The task was to find, by calculation with PBEsol in Quantum ESPRESSO 7.5, the strain along [001] under uniaxial stress at which AlGaIn4N6 (Cm) has a volume per atom of 13.93 Å³ within 0.01 Å³. Keep in mind that we can run it at -2, -1, 0, +1 and +2 %, and at no other setting.

I started at -1 %, which gave 13.83 Å³. Up to now the value is too low. It is known that stretching a crystal usually gives it more volume. Following that, the search moves on to 0 %, where the result is 13.88 Å³. A straight line through the last two runs reaches the target at about +1.0 %. The nearest setting available is +1 %, which gave 13.92 Å³. This result is close enough to 13.93 Å³, so no further runs are needed. The search took three runs in total.